This search looked among 12 silicon-doped crystals that contain nitrogen for one with a change in volume per atom of 5.6 %, within 0.2 %, calculating one candidate after another with SevenNet-0 in SevenNet 0.13.0. Earlier calculations had already given the distance to the site's neighbours of every candidate. These values are listed below.

| candidate | crystal structure | defect | mean distance to neighbours (Å) |
|---|---|---|---|
| AlN | wurtzite | Si-doped, cell of 48 atoms | 1.7918 |
| BN | wurtzite | Si-doped, cell of 36 atoms | 1.6824 |
| YScInN3 | I4mm | Si-doped, cell of 30 atoms | 2.5962 |
| Sc2AlInN4 | I4/mmm | Si-doped, cell of 32 atoms | 2.5101 |
| Sc2InN3 | I4/mmm | Si-doped, cell of 30 atoms | 2.5215 |
| AlGaIn5N7 | R3m | Si-doped, cell of 42 atoms | 2.5254 |
| ScAlN2 | Cm | Si-doped, cell of 36 atoms | 2.0533 |
| In3SbAsN | P3m1 | Si-doped, cell of 24 atoms | 2.5644 |
| AlGaIn2N4 | Pm | Si-doped, cell of 32 atoms | 1.7908 |
| GaN | zinc blende | Si-doped, cell of 32 atoms | 1.7989 |
| AlGaAsN | P3m1 | Si-doped, cell of 32 atoms | 2.3211 |
| ScAl5N6 | Cm | Si-doped, cell of 36 atoms | 2.3636 |

The candidates were ordered using earlier results for silicon-doped crystals that contain nitrogen: in those, a larger distance to the site's neighbours mostly meant a larger change in volume per atom.

The first candidate was Si-doped ScAl5N6, with a change in volume per atom of 4.2 %. The result was too low. Next came Si-doped AlGaIn5N7, with a larger distance to the site's neighbours of 2.5254 Å, which gave 2.9 %. With Si-doped AlGaIn5N7, the result moved away from the target despite its distance to the site's neighbours. The rule of thumb did not hold here, and the search went on. Since the value fell short of the target, Si-doped YScInN3, with its larger distance to the site's neighbours of 2.5962 Å, was taken next, giving 5.6 %. This one fell within the tolerance and was taken as the result of the search for 5.6 %.